The question considered here is the biaxial strain in the (0001) plane at which Mg2ZnO3 (P-6m2) attains a mean nearest-neighbour distance of 1.9963 Å, with a tolerance of 0.0020 Å. Calculations with r2SCAN, carried out in VASP 6.6.1, are used to answer it. Calculations are available only at -1, -0.5, 0, +0.5 and +1 %.

A first calculation at 0 % yields 2.0066 Å. Because stretching a crystal usually moves its atoms apart, a value that is too high points to -1 % as the next setting. This run gives 1.9866 Å. A linear estimate from the last two runs places the target at about -0.52 %. The run is made at -0.5 %, the nearest available setting, and gives 1.9966 Å. The result meets the target of 1.9963 Å within the tolerance, so the search stops after three runs.